Matching a set minimum direct gap within a group of crystals of three elements

Search over 11 crystals of three elements for a minimum direct gap of 6.32 eV within 0.20 eV. Method: r2SCAN+rVV10 in VASP, one candidate per run. Before these calculations, the structures were relaxed using r2SCAN+D3(BJ).

Candidates with their known mean atomic mass:

| candidate | structure | mean atomic mass (u) |
|---|---|---|
| MoSeS | P3m1 | 68.99 |
| SbAsI6 | R3 | 119.76 |
| Mo4Se5S3 | Cm | 72.90 |
| Ga4Se3S | Cm | 68.48 |
| Sb2TeSe2 | R3m | 105.81 |
| Hg3SO6 | P3_121 | 72.98 |
| AlHO2 | Cmc2_1 | 15.00 |
| H2SO4 | P2_12_12_1 | 14.01 |
| TeH2O4 | P2_12_12_1 | 27.66 |
| GaTlS2 | P-6m2 | 84.56 |
| W4Se7S | P3m1 | 110.02 |

Among crystals of three elements, a higher mean atomic mass has mostly gone with a smaller minimum direct gap in earlier results, and the choice follows this.

The first run, for W4Se7S, gives 1.12 eV. Too low. Next is TeH2O4, whose mean atomic mass is lower (27.66 u). Result: 2.34 eV. Below the target, so a lower mean atomic mass is needed: H2SO4, at 14.01 u, gives 7.09 eV. The last two results, joined by a straight line, point to a mean atomic mass near 16.22 u. AlHO2, at 15.00 u, comes nearest and gives 6.19 eV. The result meets 6.32 eV within the tolerance, and this crystal is the one looked for.